The task in this entry is to find the thickness of a film with (110) faces at which the electron affinity of ZnTe (zinc blende) comes to 3.1 eV, with a tolerance of 0.1 eV. I use PBE in VASP. For this question I am restricted to runs at 4.4, 8.7, 13.1 and 17.5 Å.

A first calculation at 17.5 Å yields 3.8 eV. I began at an extreme setting, and the value came out too high. That leaves the settings on a single side, and of these I take 8.7 Å next. The result is 3.5 eV. That moved toward the target without reaching it. I continue in the same direction to 4.4 Å and get 3.1 eV. This result lies close enough to 3.1 eV, and the search ends after three runs.